## Which strain along [100] under uniaxial stress gives CaCoO2 (P4/mmm) the uniaxial stress we want?

Here the task is to tune the strain along [100] under uniaxial stress until the uniaxial stress of CaCoO2 (P4/mmm) is -2.713 GPa, within 0.300 GPa. The runs are done with PBE in VASP. Keep in mind that runs exist for -1.6, -0.8, +0.8 and +1.6 % only.

The first run, at -0.8 %, gives -1.329 GPa.

So far the value is too high. Since more stretching needs more tensile stress, the next run uses -1.6 %, which gives -2.704 GPa.

This is within the tolerance, so the search ends here.